# Choice of share of K replaced by Na for a target longitudinal speed of sound in KH (rock salt)

For KH (rock salt), the longitudinal speed of sound is to be brought to 5.403 km/s, within 0.080 km/s, by choice of share of K replaced by Na. Each run is a calculation with PBEsol in SIESTA. Admissible settings: 0, 25, 50, 75 and 100 %. No intermediate values can be computed.

A first calculation at 25 % returns 4.723 km/s.

Since the value is below the target and one run gives no direction, the next run is at 0 %. The result is 4.473 km/s.

Fitting a straight line to the last two runs gives roughly 93 %. The closest setting is 100 %, where the value is 6.050 km/s.

A straight line through the last two runs reaches the target at about 59 %. The nearest available setting is 50 %, which gives 4.943 km/s.

From the last two runs, a straight line puts the target near 71 %. Taking the closest setting, 75 %, gives 5.426 km/s.

The deviation from the target 5.403 km/s is within the tolerance. The search ends here.